For GeSe (Pnma), the goal is an electron affinity of 3.748 eV within 0.010 eV, and the number of layers that gives it is sought through PBEsol calculations in GPAW. The crystal structures had been relaxed with rev-vdW-DF2 before these calculations. Runs are possible at 1, 2, 3 and 4 layers only, so the answer has to be one of these settings.

The first run, at 3 layers, gives 3.703 eV.
This is too low, and one run does not show which way to go, so a second run is made at 2 layers. It gives 3.621 eV.
Reversing direction, the next run is made at 4 layers and gives 3.752 eV.
With 3.752 eV at 4 layers, the target is met after three runs.